### Selecting among crystals of space group R-3m a crystal with a chosen longitudinal speed of sound

We wish to identify which of 15 crystals of space group R-3m comes within 0.20 km/s of a longitudinal speed of sound of 2.82 km/s. Each candidate is calculated separately in the unnamed plane-wave code with PBEsol.

Earlier calculations have already given the mean nearest-neighbour distance of every candidate. These values are collected in the following table.

| candidate | mean nearest-neighbour distance (Å) |
|---|---|
| IrMo | 2.73 |
| Bi4Se3 | 2.95 |
| Sc2GeS | 2.64 |
| TaNiSi4 | 2.35 |
| NaInS2 | 2.69 |
| YScIn2N4 | 2.32 |
| Y3AlN4 | 2.32 |
| InCd2N | 2.52 |
| HfZn3Ga3 | 2.74 |
| NaSbSe2 | 2.91 |
| Ti3AlN4 | 2.06 |
| CaZnO2 | 2.24 |
| AlFe2Sn | 2.49 |
| Cs4PdPt | 3.46 |
| Ni3Sn2Te2 | 2.57 |

For crystals of space group R-3m, earlier results suggest a simple rule: where the mean nearest-neighbour distance is larger, the longitudinal speed of sound is mostly lower. We let this rule guide the search. For the first run we choose TaNiSi4, and obtain 6.24 km/s. The result lies above the target. We therefore turn to NaSbSe2, which has a larger mean nearest-neighbour distance of 2.91 Å, and obtain 3.76 km/s. This is too high, so we next choose a crystal with a larger mean nearest-neighbour distance: Bi4Se3, whose mean nearest-neighbour distance is 2.95 Å. It gives 2.86 km/s. This crystal meets the target within the tolerance, which concludes the search.